## The strain along [001] under uniaxial stress that gives Ba2HfTiO6 (Amm2) a chosen uniaxial stress

Runs with PET-OMAD-S in UPET 0.3.1 determine the strain along [001] under uniaxial stress at which Ba2HfTiO6 (Amm2) has a uniaxial stress of 4.448 GPa, within 0.500 GPa. Only the settings -2.4, -1.2, +1.2 and +2.4 % are available for this search.

The first run, at −1.2 %, gives −2.438 GPa.

So far the result is too low, and more stretching needs more tensile stress. The next run therefore uses +1.2 % and yields 2.356 GPa.

By a linear estimate from the last two runs, the target lies at about +2.2 %. At the nearest setting, +2.4 %, the result is 4.512 GPa.

With this result inside the tolerance, the search concludes after three runs.

The table that follows collects the runs described above in chronological order.

```
strain (%)  uniaxial stress (GPa)
−1.2                       −2.438
1.2                         2.356
2.4                         4.512
```